## Searching among crystals of the Cu3Au type for a prescribed minimum optical phonon frequency

Calculations with VASP, using PBEsol, are performed candidate by candidate in order to find which of 12 crystals of the Cu3Au type has a minimum optical phonon frequency of 134 cm⁻¹, within 5 cm⁻¹.

The table below lists the volume per atom of each candidate, taken from calculations carried out previously.

| candidate | volume per atom (Å³) |
|---|---|
| Zn3Sn | 17.425 |
| Ni3Sn | 12.441 |
| YSn3 | 25.059 |
| Ni3Ge | 10.958 |
| CuHg3 | 19.198 |
| GaRu3 | 13.574 |
| YAu3 | 19.535 |
| ThSn3 | 25.806 |
| Ni3Pb | 13.181 |
| TiRh3 | 13.705 |
| ZnCu3 | 11.836 |
| MgHg3 | 21.578 |

Earlier results for crystals of the Cu3Au type show that those with a larger volume per atom mostly have a lower minimum optical phonon frequency, and this guides the choice of candidate. For ZnCu3, the first crystal calculated, the minimum optical phonon frequency is 167 cm⁻¹. The next candidate, GaRu3, has a larger volume per atom, namely 13.574 Å³, since the last result was too high. Its value is 50 cm⁻¹. Joining the last two results by a straight line suggests a volume per atom near 12.326 Å³. Among those left, Ni3Sn (12.441 Å³) is the nearest and gives 146 cm⁻¹. A straight line through the last two results puts the target at a volume per atom of about 12.583 Å³. Of the remaining candidates, Ni3Pb comes nearest (13.181 Å³), and it gives 113 cm⁻¹. The results so far, read alongside the rule that has steered the search, suggest that the desired crystal should have a volume per atom between 12.441 Å³ and 13.181 Å³. No untried candidate lies in this interval, so the search ends here after four runs, the closest result having been 146 cm⁻¹, for Ni3Sn.